### ZrGeO4 (I-4m2): solving for the biaxial strain in the (110) plane at a wanted electronic permittivity

Calculations with LDA in VASP were used to find the biaxial strain in the (110) plane at which the electronic permittivity of ZrGeO4 (I-4m2) is 4.416, within 0.007. There are no runs outside 0, +1.5, +3 and +4.5 %, so intermediate settings cannot be checked.

A first run at 0 % yields 4.379. Result of the first run is too low, and it was taken at the outermost setting. The search therefore continues on the only side left, with +3 %, giving 4.457. The last two runs, joined by a straight line, reach the target at roughly +1.4 %. At +1.5 %, the nearest possible setting, the result is 4.412. The target was 4.416, and this result is within the tolerance, which ends the search.